Searching crystals of two elements for a target density

Which of 13 crystals of two elements has a density of 18.81 g/cm³, within 0.30 g/cm³? You calculate the density for one candidate at a time with PBE in VASP 6.6.1.

For each candidate you already know the mean atomic mass, as listed here.

| candidate | mean atomic mass (u) |
|---|---|
| BaH4 (P6/mmm) | 28 |
| Sr2Cl3 (P-3m1) | 56 |
| Cs2H (P6/mmm) | 89 |
| RbBr (P6_3/mmc) | 83 |
| Na3Cl2 (P-3m1) | 28 |
| Ca3As (Pm-3n) | 49 |
| Ni5Cu (P4/mmm) | 60 |
| Sc3As (Immm) | 52 |
| ZrC3 (Fm-3m) | 32 |
| Cd7S (I-43m) | 102 |
| LiBi2 (P-6m2) | 142 |
| RhIr2 (P6_3/mmc) | 162 |
| Ti2W (P4/nmm) | 93 |

For crystals of two elements, previous calculations show that mean atomic mass and density mostly rise together. A higher mean atomic mass thus points to a higher density, and we choose accordingly. You start with Sr2Cl3, which gives 3.31 g/cm³. Too low, so you choose RhIr2, whose mean atomic mass is higher at 162 u. The calculation gives 18.68 g/cm³. That matches the target of 18.81 g/cm³, and the search ends after two runs.